Matching a wanted volume per atom among crystals of four elements

Which of 15 crystals of four elements has a volume per atom of 17.55 Å³, to within 0.90 Å³? We calculate the volume per atom with MACE-MPA-0+D3(BJ) in MACE, one candidate at a time. For every candidate the mean atomic mass is known beforehand, and we list it below.

\begin{tabular}{lr}
\hline
candidate & mean atomic mass (u) \\
\hline
ZrTiGe2O8 (P2) & 34.36 \\
CdHg3I5Br3 (Pmm2) & 132.37 \\
H4CSN2 (P2\_1/c) & 9.51 \\
BaSrMg4Bi4 (P-3m1) & 115.81 \\
Ba2ScNbO6 (Pmm2) & 50.85 \\
W2Mo2SeS7 (Pm) & 71.91 \\
HfGeSn2O8 (Imm2) & 51.38 \\
GaIn3AsP3 (Imm2) & 72.75 \\
Si2GeSnO8 (Immm) & 31.29 \\
Li3AlGa2O6 (C2/m) & 23.60 \\
Lu2GaInSe6 (P-6m2) & 100.83 \\
Na2NbNO6 (R32) & 24.89 \\
Al2SiGeO7 (Cm) & 24.24 \\
ScHf2AlO7 (C2) & 49.17 \\
GaInSeS (P-6m2) & 73.89 \\
\hline
\end{tabular}

Earlier results for crystals of four elements show that those with a higher mean atomic mass mostly have a larger volume per atom. We use this to guide the choice. First we calculate GaInSeS and find 25.98 Å³. The value lies above the target. Moving to a lower mean atomic mass, we calculate ZrTiGe2O8, whose mean atomic mass is 34.36 u, and get 11.84 Å³. The last two results, joined by a straight line, reach the target at a mean atomic mass of roughly 50.32 u. Ba2ScNbO6, with 50.85 u, is the nearest candidate left, and its result is 14.36 Å³. By a straight-line estimate, we want a mean atomic mass of about 71.72 u. The remaining candidate closest to this is W2Mo2SeS7, at 71.91 u, and it gives 18.04 Å³. This is our crystal: W2Mo2SeS7 gives 18.04 Å³, which meets the target of 17.55 Å³. The search took four runs.